**Adjusting the share of Al replaced by B to set the density of AlP (zinc blende)**

Calculations with PBEsol in Quantum ESPRESSO were made to find at which share of Al replaced by B the density of AlP (zinc blende) would come to 2.638 g/cm³, with a tolerance of 0.030 g/cm³. Calculations could be performed at 0, 25, 50, 75 and 100 %, and at these settings alone.

The search began at 0 %, where the value came out at 2.355 g/cm³. A value that was too low came from the first run, which had used the outermost setting. This left settings on a single side, and the run with 50 % that came next gave 2.641 g/cm³. It fell within the tolerance, so the search stopped at this point.